# Search for a target ionisation energy among films that contain selenium

Calculations with PBEsol in the unnamed code are used to find which of 8 films that contain selenium has an ionisation energy of 4.159 eV to within 0.070 eV, treating one candidate at a time. For each candidate, the band gap has already been calculated. The values are as follows.

```
candidate           crystal structure    film  band gap (eV)
InCuSe2(11-20)                    R3m   4.1 Å            1.3
KNaSe(110)               half-Heusler  12.9 Å            1.8
ThSeO(100)                     P4/nmm  10.0 Å            1.3
Sr5TeSe4(100)                    I4/m   9.9 Å            2.0
Li3AlGa2Se3S3(010)                 Cm   5.5 Å            1.5
Mg2CdSe3(010)                      Cc   6.3 Å            2.3
Zn2BeSe2S(11-20)                 P3m1   7.6 Å            2.5
SnPb4Se5(110)                  I4/mmm   6.1 Å            0.9
```

Among films that contain selenium, earlier results indicate that a larger band gap mostly goes with a higher ionisation energy. The search uses this as a guide. The search starts with Mg2CdSe3(010), for which the calculation gives 5.997 eV. Since the value exceeds the target, the next candidate should have a smaller band gap. The calculation for SnPb4Se5(110), whose band gap is 0.9 eV, gives 4.162 eV. With this result inside the tolerance, the search identifies this crystal as the one sought.